Among 9 crystals of the CsCl type, we looked for one with a density of 7.42 g/cm³, within 0.30 g/cm³. The density was calculated with HF in VASP 6.6.1, candidate by candidate.

The table below lists the known mean atomic mass of each candidate.

| candidate | mean atomic mass (u) |
|---|---|
| MgB | 17.56 |
| AlRu | 64.03 |
| SnTe | 123.16 |
| TiAl | 37.42 |
| NbSi | 60.50 |
| SiO | 22.04 |
| SiF | 23.54 |
| HfN | 96.25 |
| HfGe | 125.56 |

Earlier results for crystals of the CsCl type showed a pattern. Those with a higher mean atomic mass mostly had a higher density. This guided the choice.

First came SiF. Its density was 2.57 g/cm³.

The result was below the target. We chose AlRu, whose mean atomic mass was higher at 64.03 u. It gave 7.92 g/cm³.

We drew a straight line through the last two results. It reached the target at a mean atomic mass of about 60.25 u. The closest remaining candidate was NbSi (60.50 u). It gave 6.19 g/cm³.

The search ended without a match. The results so far and the search rule put the wanted mean atomic mass between 60.50 u and 64.03 u. No untried candidate lay in that range. The closest result was that of AlRu, at 7.92 g/cm³.